### Adjusting strain along [100] under uniaxial stress in Mg5Cd3S8 (P222) until the transverse strain matches the target

Target for Mg5Cd3S8 (P222): a transverse strain of 0.19 %, within 0.04 %. I change the strain along [100] under uniaxial stress and calculate each setting with PBEsol in VASP 6.6.1. My runs have to be done at one of -1, -0.5, +0.5 and +1 %.

The first run, at +1 %, gives -0.42 %. Result is too low. From physics, a crystal that is stretched in one direction usually shrinks across it. Next I ran +0.5 %, and it gave -0.21 %. By a straight line through the last two results, the target lies at about -0.45 %. I ran the nearest setting, -0.5 %, and got 0.21 %. This is within tolerance, so the search ends after three runs.